For K2Te (antifluorite), the pressure that gives a minimum direct gap of 2.74 eV within 0.03 eV is determined with PBEsol, using GPAW. The available settings are limited to 0, 1.5, 3 and 4.5 GPa.

A first run is made at 0 GPa and gives 2.26 eV. 1.5 GPa was chosen next and gave 2.49 eV. It was selected because the first run, made at an extreme setting, gave a value that was too low, which leaves only the settings on one side. A straight line through the last two runs reaches the target at about 3.1 GPa. The nearest available setting, 3 GPa, gives 2.68 eV. The direction of the last step was correct, though not sufficient. At 4.5 GPa, further along, 2.84 eV is obtained. Neither 3 GPa nor 4.5 GPa gives a result within the tolerance, although the target of 2.74 eV lies between them and no setting exists between the two. The best of them is 3 GPa, at 2.68 eV. A straight line between their results meets 2.74 eV at about 3.6 GPa.